Among 9 crystals of space group Pmn2_1 that contain sulfur, which has a lattice parameter c of 6.3884 Å, within 0.0300 Å? We calculate the lattice parameter c for one candidate after another with r2SCAN in GPAW. The table lists the known mean atomic mass of every candidate.

```
candidate,mean atomic mass (u)
AgGaS2,60.4
CdCu2GeS4,55.0
Cu2ZnSnS4,54.9
AlCuS2,38.7
Zn2SeS,60.4
Cu3AsS4,49.2
Ga2SeS,62.6
ZnCu2PbS4,66.0
CdAg2GeS4,66.1
```

The choice is guided by a trend seen in earlier results for crystals of space group Pmn2_1 that contain sulfur: a higher mean atomic mass mostly comes with a larger lattice parameter c.

1. A first calculation, for AgGaS2, yields a lattice parameter c of 5.6364 Å.
2. This is too low, so a crystal with a higher mean atomic mass is tried next: CdAg2GeS4, whose mean atomic mass is 66.1 u. It gives 6.6631 Å.
3. From the last two results, a linear estimate gives a mean atomic mass of roughly 64.6 u. Among the candidates left, ZnCu2PbS4 is nearest with 66.0 u. The result is 6.3800 Å.

This is the required crystal. The search took three runs.